r2SCAN+rVV10 calculations in VASP are used to find the strain along [111] under uniaxial stress at which GePb (zinc blende) has a transverse strain of 0.34 %, to within 0.03 %. Calculations can be done at -1.6, -0.8, +0.8 and +1.6 % only.

Run 1 at −0.8 % yields 0.18 %.

The last result is too low, and a crystal that is stretched in one direction usually shrinks across it. The next run therefore uses −1.6 % and gives 0.35 %. That lies close enough to the target of 0.34 %, and the search stops here after two runs.